This search looks for the biaxial strain in the (0001) plane at which La2VMoN4 (P-6m2) reaches a volume per atom of 12.367 Å³, within 0.020 Å³. I ran the calculations with PBEsol in Quantum ESPRESSO. In this setup, runs are possible only at 0, +1, +2 and +3 %.

The first run, at 0 %, gave 12.095 Å³. So far the result is too low. It is known that stretching a crystal usually gives it more volume. On that basis I continued with +1 %, which gave 12.245 Å³. A straight line through the last two runs reaches the target at about +1.8 %. The nearest available setting is +2 %, which gave 12.379 Å³. The result lies within the tolerance of the target, so no further runs are needed.